We seek the biaxial strain in its plane for which the calculated band gap of WTeS (single layer) equals 1.294 eV within 0.010 eV. All runs use PBE in VASP. Runs can be carried out at -1, -0.5, 0, +0.5 and +1 %, and at no other setting.

A first calculation at 0 % gives 1.229 eV.

The value is too low. To learn which way it moves, a second run is made at -0.5 %, and the result is 1.296 eV. The result lies within the tolerance of the target value, and the search stops after two runs.